## Finding the biaxial strain in the (001) plane that gives Ga3InSbN3 (Cm) the desired in-plane stress

The search described below seeks the biaxial strain in the (001) plane at which Ga3InSbN3 (Cm) has an in-plane stress of -0.587 GPa, within 0.100 GPa, with every run done with SevenNet-l3i5 in SevenNet 0.13.0. Runs are available at -2.4, -1.2, +1.2 and +2.4 % and at no other settings, which means the setting in question can only be one of these.

At +1.2 %, the first value obtained is 0.562 GPa.

It is known that more stretching needs more tensile stress. With the current value too high, this pointed the search toward -2.4 %, and the run there gave -1.154 GPa.

Drawing a straight line through the two most recent points puts the target at roughly -1.2 %, and the run at -1.2 %, the nearest available setting, yields -0.581 GPa.

That is close enough to -0.587 GPa to fall within the tolerance, and no further runs were needed.